The task is to find the biaxial strain in the (0001) plane that gives Mg2ZnO3 (P-3m1) a minimum direct gap of 2.882 eV within 0.020 eV. Each run is a PBEsol calculation in the unnamed code. Calculations can only be done at -2.4, -1.2, 0, +1.2 and +2.4 %.

A first calculation at 0 % returns 2.963 eV. The value is above the target. With a single point the direction is unknown, so I tried +2.4 % next, which gives 2.784 eV. Drawing a straight line through the last two results gives roughly +1.1 %. The next run is at +1.2 %, the nearest available setting, and gives 2.876 eV. With this result inside the tolerance, the search is complete after three runs.